At which biaxial strain in the (0001) plane does the volume per atom of Hf3TiN4 (R-3m) equal 11.238 Å³, within 0.020 Å³? The question is answered by PBEsol calculations in VASP 6.6.1. The admissible settings for a run are limited to 0, +1, +2 and +3 %.

The first run, at 0 %, gives 10.853 Å³. At this stage the result was too low. It is known that stretching a crystal usually gives it more volume. Accordingly, the search moved to +2 %, where the calculated value was 11.103 Å³. The straight line through the two most recent points crosses the target at about +3.1 %. A run at +3 %, the nearest available setting, gives 11.238 Å³. This result lies within the tolerance, and the search ended.

The runs described above are listed in the following table in the order in which they were carried out.

```
strain (%)  volume per atom (Å³)
0                         10.853
2                         11.103
3                         11.238
```